Reaching a set volume per atom in Hg2TeSe (P3m1) by changing the strain along [11-20] under uniaxial stress

For Hg2TeSe (P3m1), which strain along [11-20] under uniaxial stress brings the volume per atom to 31.93 Å³, within 0.02 Å³? We calculate it with PBEsol, using VASP. Only -2.4, -1.2, 0, +1.2 and +2.4 % are possible settings for a run here.

Run one, at 0 %: 31.82 Å³.
The current value is too low, and stretching a crystal usually gives it more volume. So the next run uses +1.2 %. The result is 31.92 Å³.
The result matches 31.93 Å³ within the tolerance, which ends the search after two runs.